This entry records a search among 11 crystals of two elements for one with a maximum zone-centre phonon frequency without LO shift of 220 cm⁻¹, to within 20 cm⁻¹. Candidates are calculated one after another using PBE+D3(BJ) in the unnamed code.

For each candidate, the volume per atom is available from earlier work and is summarised here.

```
candidate           volume per atom (Å³)
NbCl5 (P2_1/c)                    29.616
WO2 (P6_3/mmc)                    11.530
Bi7Br3 (C2/m)                     33.105
CdBi2 (I4/mmm)                    27.888
GaSe (R3m)                        24.441
V2O5 (Pmmn)                       12.930
IrRu3 (Cu3Au type)                13.646
NiO2 (P-3m1)                      10.123
HgSe (P3_221)                     25.833
AsF5 (I4/m)                       14.319
HfSe2 (CdI2 type)                 24.283
```

For crystals of two elements, previous results indicate that the maximum zone-centre phonon frequency without LO shift is mostly lower when the volume per atom is larger. This is used to order the candidates.

Starting with WO2, the result was 712 cm⁻¹. Too high. Following the rule of thumb, GaSe was chosen next for its larger volume per atom of 24.441 Å³, and it gave 302 cm⁻¹. A linear estimate from the last two results placed the target at a volume per atom of about 27.023 Å³. The nearest candidate left was CdBi2 (27.888 Å³), which gave 99 cm⁻¹. Drawing a straight line through the previous two results pointed to a volume per atom of about 25.833 Å³. Among those left, HgSe (25.833 Å³) was closest. Its result was 209 cm⁻¹. This identifies the crystal in question, and no further candidates were examined.